Which of these 13 crystals of three elements has an effective electron mass of 0.69 mₑ, give or take 0.03 mₑ? We work through them one by one with revPBE runs in Quantum ESPRESSO. All geometries had been relaxed with PBE before this step.

The table below gives the minimum direct gap of each candidate, taken from earlier calculations.

```
candidate,structure,minimum direct gap (eV)
AlInO3,I4/mcm,0.8
Na3Li3Sb2,P3m1,1.0
Zn2TeSe,P3m1,0.6
MgAl2O4,R3m,4.5
NbAlO4,I4_1/a,3.1
ScGaN2,R-3m,2.7
Cu2PbO2,I4_1/amd,1.0
ZnSiN2,P3m1,0.7
Ca2I2O,Cmmm,2.3
ScInN2,R-3m,2.4
Si5SnC6,Cm,1.5
Mn2CdO4,Fddd,1.0
Na3Li3P2,P3m1,1.2
```

Among crystals of three elements, a larger minimum direct gap mostly goes with a larger effective electron mass in earlier results. We use that to guide the choice.

Na3Li3P2 goes first and gives 0.17 mₑ. That falls short. Trying a larger minimum direct gap with ScInN2 (2.4 eV) gives 0.73 mₑ. Going by a linear estimate, the target sits at a minimum direct gap of about 2.3 eV. We ran Ca2I2O (2.3 eV), the closest left, and got 0.70 mₑ. That settles it: this is the crystal we were looking for.